A search among crystals of two elements for a given minimum optical phonon frequency

This page tracks a search through 12 crystals of two elements for a minimum optical phonon frequency of 147.9 cm⁻¹ within 5.0 cm⁻¹, with each candidate calculated separately in MACE at the MACE-MPA-0+D3(BJ) level.

Each candidate's mean atomic mass is known in advance, as shown in the following table.

```json
[
  {"candidate": "Sc2O3 (C2/m)", "mean atomic mass (u)": 27.58},
  {"candidate": "La2O3 (P-3m1)", "mean atomic mass (u)": 65.16},
  {"candidate": "LiI (wurtzite)", "mean atomic mass (u)": 66.92},
  {"candidate": "GeO2 (rutile)", "mean atomic mass (u)": 34.88},
  {"candidate": "Bi2Se3 (R-3m)", "mean atomic mass (u)": 130.97},
  {"candidate": "Bi2Te3 (R-3m)", "mean atomic mass (u)": 160.15},
  {"candidate": "NaN3 (R-3m)", "mean atomic mass (u)": 16.25},
  {"candidate": "WS2 (P6_3/mmc)", "mean atomic mass (u)": 82.65},
  {"candidate": "Mg3Sb2 (P-3m1)", "mean atomic mass (u)": 63.29},
  {"candidate": "Bi2S3 (R-3m)", "mean atomic mass (u)": 102.83},
  {"candidate": "GaSe (R3m)", "mean atomic mass (u)": 74.35},
  {"candidate": "Sb2Te3 (Pnma)", "mean atomic mass (u)": 125.26}
]
```

Among crystals of two elements, a higher mean atomic mass has mostly gone together with a lower minimum optical phonon frequency in earlier results. We use this to choose the next candidate.

The search begins with Sb2Te3, at 10.8 cm⁻¹.

Because the result is too low, we choose NaN3 next, whose mean atomic mass of 16.25 u is lower. Its value is 147.0 cm⁻¹.

Since the result agrees with the target value, 147.9 cm⁻¹, within the tolerance, this is the crystal we wanted.